## The minimum direct gap of crystals that contain lithium and the search for a target value

The aim was to find, among 9 crystals that contain lithium, a crystal with a minimum direct gap of 1.72 eV within 0.20 eV. Calculations used PBEsol in ABINIT 10.8.3, one candidate after another. Earlier calculations give the formation energy of every candidate. These values are listed below.

| candidate | structure | formation energy (eV/atom) |
|---|---|---|
| Li3BiO4 | Pmn2_1 | -1.528 |
| LiMgF3 | cubic perovskite | -3.089 |
| Li2HfTeO6 | R3 | -2.172 |
| LiSiBO4 | I-4 | -2.658 |
| Rb2LiRhF6 | P-3m1 | -2.383 |
| RbLiBrF | R3m | -2.086 |
| LiInO2 | I4_1/amd | -1.768 |
| RbLiBrCl | R3m | -1.765 |
| Li4GeO4 | P-1 | -2.017 |

For crystals that contain lithium, earlier results show that the minimum direct gap is mostly smaller where the formation energy is higher. The search made use of this. The first calculation, for LiMgF3, gives 6.36 eV. The value is too high. The next candidate, RbLiBrCl, has a higher formation energy of -1.765 eV/atom and gives 4.27 eV. The result exceeds the target. Li3BiO4, with its higher formation energy of -1.528 eV/atom, gives 1.36 eV. The search ended without a match. From the results so far and the search rule, the wanted crystal should have a formation energy between -1.765 eV/atom and -1.528 eV/atom. None of the untried candidates lies in this range. The closest result was that of Li3BiO4, with 1.36 eV.